The aim was to find the share of Cl replaced by Se that brings the distance to the site's neighbours of SrCl2 (fluorite) to 3.048 Å, within a tolerance of 0.006 Å, on the basis of PBE calculations carried out in VASP 6.6.1. Runs can be carried out only at 0, 6.25, 12.5 and 25 %, with no intermediate settings.

Starting at 6.25 %, we obtain 3.123 Å.

Being too high, this value called for a second run to establish the direction, and at 0 % we find 3.050 Å.

Since this is within the tolerance, the search is complete after two runs.